The task is to find the biaxial strain in the (0001) plane at which Ag (hcp) has a basal-plane Drude plasma energy of 8.98 eV, to within 0.01 eV. Calculations with PBEsol, run in the unnamed plane-wave code, are used for this. The admissible settings are -0.5, 0, +0.5 and +1 %, and no values between them are computed.

The search starts at 0 %. The result there is 9.02 eV.

The value is above the target. Since a single point gives no direction, a second run follows at +1 %. It gives 8.88 eV.

The last two results, joined by a straight line, meet the target at about +0.29 %. At +0.5 %, the available setting closest to this, the result is 8.98 eV.

Since this value is within the tolerance, no further run is needed. In total, the search took three runs.